**WMoO6 (P4mm): choice of biaxial strain in the (001) plane for a target density**

For WMoO6 (P4mm), the biaxial strain in the (001) plane is varied until the density comes within 0.01 g/cm³ of 5.47 g/cm³. All runs use PBEsol in VASP 6.6.1. The settings that can be computed are -2, -1, 0, +1 and +2 %.

The first run, at 0 %, gives 5.60 g/cm³. So far the result is too high. Since stretching a crystal usually lowers its density, the search moves to +2 %. The value there is 5.46 g/cm³. The result of 5.46 g/cm³ at +2 % meets the target of 5.47 g/cm³. In total the search needed two runs. Interpolation between the runs puts an exact value of 5.47 g/cm³ at about +1.86 %.